### Strain along a shortest lattice vector under uniaxial stress required for a target electron affinity in InS (single layer)

This search determines the strain along a shortest lattice vector under uniaxial stress that gives InS (single layer) an electron affinity of 4.33 eV within 0.01 eV. Each run is an r2SCAN calculation in GPAW. Geometries come from a prior relaxation with PBEsol. Only the following settings can be computed: -2.4, -1.2, 0, +1.2 and +2.4 %.

The first run, at 0 %, gives 4.30 eV. This is below the target, and one run does not show which direction raises it, so a second run is made at -2.4 %. It gives 4.22 eV. From a straight line through the two latest points, the target lies at about +0.9 %. At +1.2 %, the nearest setting, the result is 4.35 eV. The search ends without a setting inside the tolerance. Of the two neighbours 0 % and +1.2 %, which bracket 4.33 eV, the closer result comes from +1.2 %, with 4.35 eV. Interpolating linearly between them gives about +0.7 %.